## Selecting among crystals of space group Cmmm that contain molybdenum by density

The aim is a crystal among 8 crystals of space group Cmmm that contain molybdenum whose density is 4.25 g/cm³, within 0.10 g/cm³. The density is obtained with SCAN in VASP for one candidate after another.

Below, each candidate is listed with its known mean atomic mass.

```
candidate  mean atomic mass (u)
NbW2MoSi8                    65
AgMo                        102
TiW2MoSi8                    61
NbMo                         94
TiAl6Mo                      38
Nb5MoN6                      54
VW2MoSi8                     62
WMo                         140
```

The choice among crystals of space group Cmmm that contain molybdenum is guided by earlier results. Within crystals of space group Cmmm that contain molybdenum, a higher mean atomic mass mostly comes with a higher density. For NbW2MoSi8, the first candidate, the density comes out as 7.95 g/cm³. Too high, so the search moves to a lower mean atomic mass. TiAl6Mo, with 38 u, gives 4.21 g/cm³. The target is met by TiAl6Mo, at 4.21 g/cm³, after two runs.